## Target band gap across crystals of three elements

Among 12 crystals of three elements, one with a band gap of 1.59 eV, within 0.10 eV, is sought. Each candidate gets a separate HSE06 calculation in VASP. From earlier calculations, the candidates have the following formation energies:

```
candidate                  formation energy (eV/atom)
GaHO2 (Pnma)                                    -1.66
HfSiS4 (I4_1/amd)                               -1.10
TiGeO3 (cubic perovskite)                       -2.04
CuAsN2 (I-42d)                                   0.38
Al3GaO6 (R3)                                    -2.88
SiSn5N8 (Pm)                                     0.10
BaNiF6 (R-3m)                                   -2.60
LaGaO3 (cubic perovskite)                       -2.80
BiVO4 (I4_1/amd)                                -2.02
CsPbBr3 (Pnma)                                  -1.47
AlAgS2 (P3m1)                                   -0.81
ScAuS2 (R-3m)                                   -1.38
```

The choice draws on earlier results for crystals of three elements: there, a higher formation energy usually comes with a smaller band gap.

For Al3GaO6, the first candidate, the band gap comes out as 6.86 eV. This is too high, so the next candidate has a higher formation energy: CuAsN2, at 0.38 eV/atom. It gives 1.61 eV. The search ends here. This crystal meets the target of 1.59 eV.